### YB2 (P6/mmm): locating the pressure that yields a chosen lattice parameter a

Using PBE in GPAW, runs on YB2 (P6/mmm) are made at several values of pressure until the lattice parameter a comes to 3.219 Å, within 0.004 Å. It should be recorded that runs were possible at 0, 4, 8 and 12 GPa and at no other settings.

The series began at 0 GPa, with a result of 3.292 Å. The present result is too high, and because pressure usually shortens the lattice parameters, the appropriate side of the range is clear. The next run, at 8 GPa, returned 3.243 Å. A linear estimate from the last two results places the target near 11.9 GPa. The run at 12 GPa, the closest setting available, gave 3.221 Å. This result falls within the accepted tolerance around the target of 3.219 Å. No further setting was tested.